**Finding the biaxial strain in the (110) plane that gives TiN (rock salt) the wanted product of resistivity and mean free path**

Goal: find the biaxial strain in the (110) plane that brings the product of resistivity and mean free path of TiN (rock salt) to 6.04 ×10⁻¹⁶ Ω m² within 0.01 ×10⁻¹⁶ Ω m², using PBEsol calculations in VASP. For this check, calculations are possible at -0.5, 0, +0.5 and +1 % only, and I cannot add intermediate settings.

A first calculation at 0 % yields 6.00 ×10⁻¹⁶ Ω m². This is below the target, but one run alone does not show the trend. The second run, at +1 %, gives 6.04 ×10⁻¹⁶ Ω m². This is close enough to the target of 6.04 ×10⁻¹⁶ Ω m², and the search ends after two runs.